Calculations with PET-OMat-S in UPET 0.3.1 were used to determine the strain along [100] under uniaxial stress at which Sc2Al2InN5 (Immm) attains a transverse strain of 0.613 %, within 0.060 %. Only the settings -3, -1.5, +1.5 and +3 % are accessible in the present set of runs.

Our initial setting of +3 % gives -0.605 %. At this stage the result was too low. It is known that a crystal that is stretched in one direction usually shrinks across it, so +1.5 % was chosen next, giving -0.318 %.

Linear estimation from the last two results places the target near -3.4 %, so we ran -3 %, which yields 0.631 %. Since this result is within the tolerance, no further runs were needed. In total, the search took three runs.